At which pressure does the lattice parameter a of MoSnO4F2 (Pmmm) reach 3.816 Å, within 0.002 Å? Calculations with PBE in VASP are used to find out. Only the settings 0, 2, 4 and 6 GPa can be computed.

A first calculation at 0 GPa yields 3.842 Å.

It is established that pressure usually shortens the lattice parameters. With the value so far too high, the search continues at 2 GPa. The result is 3.829 Å.

A linear estimate from the last two results puts the target near 4.0 GPa. The closest setting available, 4 GPa, gives 3.817 Å.

This is within the tolerance, and the search ends.

All runs are collected in the following table, in chronological order.

```
pressure (GPa)  a (Å)
0               3.842
2               3.829
4               3.817
```